For ZrHf6N7 (C2/m), the question was which biaxial strain in the (001) plane would bring the density to 12.344 g/cm³, within 0.020 g/cm³. Runs with PBE in VASP 6.6.1 were made to settle it. The available settings were 0, +0.8, +1.6 and +2.4 %, and no calculations were made between or beyond them.

At 0 %, the first calculation gave 12.745 g/cm³. At this stage the value was too high. It is known that stretching a crystal usually lowers its density. The search therefore continued with +1.6 %, and the result was 12.480 g/cm³. Drawing a straight line through the last two results, we estimated the target at about +2.42 %. We ran at +2.4 %, the nearest available setting, and obtained 12.347 g/cm³. The value was within the tolerance of the target, which ended the search.